Search over biaxial strain in the (001) plane for the wanted density of In3BiAsP (Pm)

We want the biaxial strain in the (001) plane at which the density of In3BiAsP (Pm) comes to 5.680 g/cm³, give or take 0.010 g/cm³, and we are finding it with PBE in VASP 6.6.1. The available settings are -1.6, -0.8, 0, +0.8 and +1.6 %, and nothing in between can be run.

First up is the run at 0 %, which gives 5.747 g/cm³. So far the result is too high. Since stretching a crystal usually lowers its density, we moved to +0.8 % next, and that gave 5.683 g/cm³. That result falls inside the tolerance, which completes the search.